### Matching the transverse strain of MgZnGeO4 (Imma) to a target through the strain along [100] under uniaxial stress

At which strain along [100] under uniaxial stress does the transverse strain of MgZnGeO4 (Imma) reach 0.55 %, within 0.05 %? Calculations with MACE-MPA-0 in MACE answer this. No setting other than -2, -1, +1 and +2 % can be run.

Starting at +1 %, we obtain -0.26 %.

Because a crystal that is stretched in one direction usually shrinks across it, a result that is too low points to -2 %. That run gives 0.53 %.

The result is within tolerance, which ends the search after two runs.